The question for Cd3HgTe4 (Cm) is at which biaxial strain in the (010) plane its volume per atom reaches 33.874 Å³, within 0.020 Å³. We answer it with PET-OMAD-S calculations in UPET. The choice is restricted to the settings we can actually run, which are -1.5, -1, -0.5 and 0 %.

Our first run is at 0 %. It comes out at 34.346 Å³. So far the result is too high. We know that stretching a crystal usually gives it more volume, so that points to −0.5 % as the next setting. It gives 34.192 Å³.

From the last two runs, a linear estimate lands at about −1.53 %. The closest setting we can use is −1.5 %. Result: 33.887 Å³. Close enough to the target of 33.874 Å³, so we are done after three runs.